Which biaxial strain in the (0001) plane brings the minimum direct gap of ZnS (P6_3mc) to 2.083 eV, within 0.007 eV? Calculations with PBEsol in VASP can answer this. No settings other than 0, +0.5, +1 and +1.5 % can be used for the runs.

At 0 %, the calculation gives 2.099 eV. With the first run at the end of the available range giving a value that is too high, all remaining settings lie on one side of it. Of these, +1 % is tried next and gives 2.004 eV.

Between 0 % and +1 % the target is crossed, so I chose +0.5 % within that interval. The result was 2.062 eV. This concludes the search without success. The results for 0 % and +0.5 % lie on either side of the target of 2.083 eV, and no setting exists between them, but both miss the tolerance. Closest is 0 %, which gives 2.099 eV. Linear interpolation puts the target at approximately +0.22 %.